The question is which of 12 crystals of space group P4mm has a mean nearest-neighbour distance of 2.695 Å, within 0.030 Å. The mean nearest-neighbour distance is calculated with PBEsol in VASP, one candidate at a time.

Below is the mean atomic mass of each candidate, which is known in advance.

\begin{tabular}{lr}
\hline
candidate & mean atomic mass (u) \\
\hline
Mn3GaCo3Pb & 77.32 \\
Ti3Ta2CuRh4 & 98.07 \\
Mn2Zn2SbAs & 72.89 \\
Co3NiPtRu5 & 93.59 \\
CaSc2Si2 & 37.23 \\
LaCeSb2Te2 & 129.62 \\
Sr2In3As3 & 93.06 \\
CoNiSi2Ge2 & 53.18 \\
BaYCoCuO5 & 47.63 \\
Rb2Mg2SbP & 62.05 \\
Pb2TeSe & 155.24 \\
NaSr2SiI & 70.64 \\
\hline
\end{tabular}

Going by earlier results for crystals of space group P4mm, those with a higher mean atomic mass mostly have a larger mean nearest-neighbour distance. This guides which one to try.

For BaYCoCuO5, the first candidate, the calculation gives 2.038 Å.

That is too low, so a crystal with a higher mean atomic mass comes next: LaCeSb2Te2, whose mean atomic mass is 129.62 u. It gives 3.150 Å.

Drawing a straight line through the last two points, the target sits near a mean atomic mass of 96.07 u. The closest remaining candidate is Ti3Ta2CuRh4 at 98.07 u, which gives 2.675 Å.

This crystal matches 2.695 Å within tolerance, which ends the search.